This page tracks a search: what strain along [110] under uniaxial stress brings the volume per atom of ZnO (zinc blende) to 11.68 Å³, to within 0.01 Å³? The calculations use r2SCAN in GPAW. Only -2.4, -1.2, 0, +1.2 and +2.4 % are available as settings for the runs.

We start at 0 % and get 11.76 Å³. With the value too high, we turn to -1.2 %, because stretching a crystal usually gives it more volume. This run gives 11.72 Å³. A straight line through the last two runs reaches the target at about -2.4 %. The nearest available setting is -2.4 %, which gives 11.68 Å³. With this result inside the tolerance, the search is complete.